Here we want to know what biaxial strain in the (001) plane brings the in-plane stress of MgO (rock salt) to -2.718 GPa, within a tolerance of 0.500 GPa. Each step is a calculation with PBE using Quantum ESPRESSO. For this question, the allowed settings are -1.6, -0.8, +0.8 and +1.6 %. A run at any other setting is not possible.

At -1.6 %, the first run comes out at -5.274 GPa.

So far the value is too low. Since more stretching needs more tensile stress, the next setting should lie on the side this points to, so we try +0.8 %. It gives 2.261 GPa.

From the last two runs, a linear estimate puts the target at roughly -0.79 %. We take -0.8 %, the nearest available setting, and obtain -2.506 GPa.

We are now within the tolerance, which ends the search after three runs.